Tuning the minimum direct gap of TiMnO3 (R3c) by biaxial strain in the (0001) plane

The question is: what biaxial strain in the (0001) plane brings the minimum direct gap of TiMnO3 (R3c) to 1.489 eV, to within 0.009 eV? The calculations use r2SCAN in GPAW. Runs can be done at -2.4, -1.6, -0.8 and 0 %, and at no other setting.

At 0 %, the first run gives 1.551 eV.

The result of the first run, made at the edge of the range of settings, was above the target. This leaves settings on one side only. Of these, −0.8 % is run next, with the result 1.493 eV.

The value is close enough to the target of 1.489 eV, so no further run is needed.